Which biaxial strain in the (0001) plane brings the mean nearest-neighbour distance of LiTaO3 (R3c) to 1.9308 Å, within 0.0020 Å? Calculations with PET-OMat-S, carried out in UPET, settle this. Calculations can be run only at the settings -4.5, -3, -1.5 and 0 %.

We begin at 0 %. The result is 1.9558 Å. At this stage the value is too high. Because stretching a crystal usually moves its atoms apart, the search moves to −1.5 %. The result is 1.9427 Å.

By a linear estimate, the target lies at about −2.9 %. The closest setting we can use is −3 %, which gives 1.9308 Å. The tolerance is satisfied. The search therefore ends.